Among 12 crystals of 5 elements, the task is to find one with a band gap of 0.58 eV, within 0.10 eV. The band gap is calculated with PBE in Quantum ESPRESSO 7.5, one candidate at a time.

Previous calculations provide the formation energy for all candidates, summarised here.

| candidate | formation energy (eV/atom) |
|---|---|
| RbHf2AlS4O2 (Cmmm) | -1.77 |
| Cu2AuAsSeS3 (Cm) | -0.07 |
| Ba2SrZr2SnO9 (P3m1) | -2.89 |
| BaSrCuWO6 (I-4) | -2.21 |
| Cd4Hg4Te6SeS (Pmm2) | -0.31 |
| YScAlInN4 (P2/m) | -1.01 |
| TaSi2Ge2PbC2 (P2) | 0.49 |
| AlGa4Sb2As2P (Cm) | -0.28 |
| SrLaNbZnO6 (F-43m) | -2.66 |
| KSrHfBiO6 (F-43m) | -2.22 |
| NaLiTiCu2Se4 (P-42m) | -0.87 |
| Al5GaSb3As2P (Pm) | -0.30 |

In earlier results for crystals of 5 elements, the formation energy and the band gap mostly move in opposite directions, so that a higher formation energy tends to mean a smaller band gap. The candidates are picked with this in mind.

The search begins with NaLiTiCu2Se4. Its band gap is 1.26 eV. That is too high. A candidate with a higher formation energy is needed, so Al5GaSb3As2P (-0.30 eV/atom) comes next and gives 0.53 eV. With this result, the search for a crystal near 0.58 eV is complete.